### Search over share of Sb replaced by Ge for a target density of states near the Fermi level of In3Sb2P (P3m1)

For In3Sb2P (P3m1), the share of Sb replaced by Ge is varied until the density of states near the Fermi level is within 0.01 states/eV per atom of 0.22 states/eV per atom. All runs use PBEsol in the unnamed plane-wave code. The data set contains runs at 0, 5.56, 12.5 and 25 % and at no other settings.

The first run, at 0 %, gives 0.07 states/eV per atom. 12.5 % is run second. The first run used an extreme setting and gave too low a value, which leaves only settings on one side. The value for 12.5 % is 0.14 states/eV per atom. The last two runs, joined by a straight line, give an estimate of 26.8 %. At 25 %, the nearest setting available, the result is 0.22 states/eV per atom. With 0.22 states/eV per atom at 25 %, the target of 0.22 states/eV per atom is met after three runs.